### Finding the strain along [010] under uniaxial stress that gives FeCoNiPt (Pmm2) a chosen transverse strain

For FeCoNiPt (Pmm2), the question is which strain along [010] under uniaxial stress brings the transverse strain to −0.70 % within 0.07 %. Calculations with EAM in LAMMPS were used to find out. Because the available runs cover just -1.6, -0.8, +0.8 and +1.6 %, the question can only be answered to the resolution of these settings.

The first run, at −0.8 %, gives 0.38 %.

It is known that a crystal that is stretched in one direction usually shrinks across it. As the result up to this point was too high, this pointed towards +1.6 %, which gave −0.68 %. This lies close enough to the target of −0.70 %, and the search was therefore stopped after two runs.